This section concerns the strain along [100] under uniaxial stress needed for the density of Cd2Co3Ni3N2 (Pmmm) to reach 9.051 g/cm³, within a tolerance of 0.009 g/cm³. I ran PBEsol calculations in the unnamed plane-wave code at successive settings. Calculations can be carried out only at the following settings: 0, +1.5, +3 and +4.5 %.

I began at 0 % and obtained 9.236 g/cm³. Given that stretching a crystal usually lowers its density, and that the value so far was too high, the appropriate next setting was +1.5 %. At this setting I found 9.179 g/cm³.

A straight line through the last two runs reaches the target at about +4.9 %. The nearest available setting is +4.5 %, which gave 9.056 g/cm³. With this value inside the tolerance, I stopped the search after three runs in total.